Here the biaxial strain in the (0001) plane is varied until the density of Y3TiO6 (P-62m) lies within 0.01 g/cm³ of 3.94 g/cm³. Every run uses r2SCAN and the program VASP. The calculations can be carried out only at the following settings: -1, 0, +1 and +2 %.

The first run, at 0 %, gives 3.98 g/cm³. It is known that stretching a crystal usually lowers its density. With the present result too high, that points us towards +1 %, and the calculation there gives 3.94 g/cm³. This lies within the tolerance, so we are finished after two runs.